**PtRu (WC type): density of states near the Fermi level controlled by biaxial strain in the (11-20) plane**

At what biaxial strain in the (11-20) plane does PtRu (WC type) have a density of states near the Fermi level of 1.493 states/eV per atom, within 0.020 states/eV per atom? Calculations with LDA in Quantum ESPRESSO answer this. Structural relaxation preceded these calculations and was done with r2SCAN. Calculations are available only at the following settings: -3, -1.5, 0, +1.5 and +3 %.

The search begins at 0 %, with a result of 1.380 states/eV per atom. Since one run cannot show the direction, a second is made at +1.5 % after this low value. It returns 1.448 states/eV per atom. On a straight line through the previous two results the target falls at about +2.5 %. Running at +3 %, the nearest setting, gives 1.525 states/eV per atom. The target of 1.493 states/eV per atom lies between the results for the neighbouring settings +1.5 % and +3 %, but neither result is within the tolerance. The closest is +3 %, with 1.525 states/eV per atom. A straight line between the two results reaches the target at about +2.4 %.